**Crystals that contain lutetium: looking for a given linear thermal expansion coefficient at 300 K**

Our goal is a linear thermal expansion coefficient at 300 K of 9.0 ×10⁻⁶/K, within 0.4 ×10⁻⁶/K, among 12 crystals that contain lutetium. We run PBEsol in VASP on one candidate at a time. The table below lists the Debye temperature of each candidate, taken from earlier calculations.

```
candidate   structure  elastic Debye temperature (K)
Na3LuY2S6        C2/m                            342
LuMg        CsCl type                            224
Lu3YNi4Sb4      P-43m                            325
LuCo3B2        P6/mmm                            563
LuTi3H8         Pm-3m                            443
LaLuV2O8        I-4m2                            393
LuBO3            R-3c                            460
LuYV2O8         I-4m2                            450
LuYP2O8         I-4m2                            521
LiLuO2       I4_1/amd                            423
LuB2           P6/mmm                            632
LuNi2Si2       I4/mmm                            410
```

Within crystals that contain lutetium, earlier results link the two properties. Crystals with a higher Debye temperature mostly have a smaller linear thermal expansion coefficient at 300 K, and we pick the next candidate with this in mind. Our first candidate, LuNi2Si2, gives a linear thermal expansion coefficient at 300 K of 9.9 ×10⁻⁶/K. Since the result is too high, the next candidate should have a higher Debye temperature. We take LiLuO2 (423 K) and get 8.9 ×10⁻⁶/K. Its value is close enough to 9.0 ×10⁻⁶/K, which makes it the crystal we wanted. The search took two runs.